At which biaxial strain in the (001) plane does the strain normal to the plane of AlGa3O6 (Cm) reach 2.5 %, within 0.2 %? We answer this with LDA calculations in SIESTA. Runs can be performed at -3, -1.5, +1.5 and +3 %, but not at any intermediate setting.

A first run at +1.5 % gives -1.0 %. So far the value is too low. We know that a crystal that is stretched in a plane usually gets thinner across it, so the search continues with -3 % and obtains 2.4 %. The result falls within the tolerance, and no further runs are needed.